The surface energy of TaSiAs (P4/nmm) as a function of thickness of a film with (100) faces

For TaSiAs (P4/nmm), we seek the thickness of a film with (100) faces giving a surface energy of 2.12 J/m², with a tolerance of 0.01 J/m², from r2SCAN calculations carried out in VASP. Calculations are available only at 5.2, 7, 8.7 and 10.4 Å.

Starting at 7 Å, we obtain 2.03 J/m². The result lies below the target. To establish the direction, a second run at 8.7 Å is needed, and it gives 2.02 J/m². We reverse direction to 5.2 Å, since the previous step led away from the target. This gives 2.13 J/m². This result lies within the tolerance, which ends the search after three runs.